Calculations with PBE+D3(BJ) in GPAW were used to find the strain along [1-100] under uniaxial stress giving Ga2TeSe (P-6m2) a volume per atom of 27.52 Å³, within 0.02 Å³. No runs were possible between or beyond the listed settings, which were -1.6, -0.8, 0, +0.8 and +1.6 %.

A first run at 0 % gave 27.29 Å³. Because stretching a crystal usually gives it more volume and the value so far was too low, the setting +0.8 % was tried next. It gave 27.41 Å³. From the last two runs, a linear estimate pointed to about +1.53 %. At +1.6 %, the nearest setting available, the result was 27.52 Å³. That met the target of 27.52 Å³ within the tolerance, so the search stopped.